## Finding the thickness of a film with (110) faces that gives InSb (zinc blende) a chosen ionisation energy

The goal here is to find the thickness of a film with (110) faces at which InSb (zinc blende) has an ionisation energy of 4.476 eV, within 0.008 eV. We answer this with revPBE, using PySCF 2.15.1. Before these calculations, the structures had been relaxed with another method, PBE. The runs can only be made at the following settings: 4.7, 7, 9.4 and 11.7 Å.

We start at 7 Å. This gives 4.497 eV. The result lies too high. One point alone does not show the trend, so we add a run at 11.7 Å, which yields 4.432 eV. Between 7 Å and 11.7 Å, the value passes the target. So the next run is at 9.4 Å, and it yields 4.476 eV. With this result close enough to 4.476 eV, the search ends after three runs.

The following table shows each of the runs described above, in chronological order.

| thickness (Å) | ionisation energy (eV) |
|---|---|
| 7 | 4.497 |
| 11.7 | 4.432 |
| 9.4 | 4.476 |